Which biaxial strain in its plane gives BiCl3 (single layer) an electron affinity of 4.05 eV, within 0.01 eV? Runs with PBE in GPAW 26.7.0 settle the question. Relaxation of the crystal structures was done first, with PBEsol. Calculations are available only at the following settings: -2.4, -1.2, 0, +1.2 and +2.4 %.

Starting at 0 %, the value comes out as 3.97 eV. This is too low, and one run does not show which way to go. A second run at −2.4 % gives 3.84 eV. A straight line through the last two runs reaches the target at about +1.5 %. The nearest available setting, +1.2 %, gives 4.05 eV. The target of 4.05 eV is thus met within the tolerance, and the search stops here.